At which pressure does the density of KGdIr2S6 (P4/mmm) come to 6.52 g/cm³? We accept results within 0.01 g/cm³. The calculations use PBE in the unnamed code. Only the following settings are possible for the runs: 0, 1, 2 and 4 GPa.

At 0 GPa, the first run gives 6.27 g/cm³. The value so far is too low. We know that pressure raises the density. So the next run used 1 GPa. It gave 6.33 g/cm³. From the last two runs, a straight line puts the target near 4.2 GPa. We use 4 GPa, which is nearest. This gives 6.52 g/cm³. This is within the tolerance of the target, so the search ends.